The aim is to find the strain along a shortest lattice vector under uniaxial stress at which the band gap of Sb2Te2Se (single layer) reaches 0.83 eV, within 0.01 eV. Calculations with HSE06@PBE in GPAW are used. The underlying structures come from a prior relaxation with PBE. Calculations are available only at 0, +1, +2 and +3 %.

At 0 %, the first run yields 0.96 eV. With the value of the first run too high at the extreme setting, the search can proceed in one direction only. It continues with +1 %, giving 0.93 eV. The direction was right, the step too short. A run further on, at +2 %, gives 0.92 eV. Continuing in the same direction, a run at +3 % gives 0.83 eV. The result meets the target of 0.83 eV within tolerance, so the search stops here, after four runs.